Runs with MEAM in LAMMPS 22 Jul 2025 are used to find the biaxial strain in the (001) plane that brings the density of AlN (rock salt) to 4.03 g/cm³, within 0.01 g/cm³. The choice is limited to -3, -2, -1 and 0 %, since runs are possible only there.

A first run at 0 % yields 3.98 g/cm³. The value so far is too low. Since stretching a crystal usually lowers its density, the next setting is −2 %, which gives 4.07 g/cm³. A straight line through the last two runs reaches the target at about −1.1 %. The nearest available setting, −1 %, gives 4.03 g/cm³. That lies close enough to the target of 4.03 g/cm³, and the search stops here.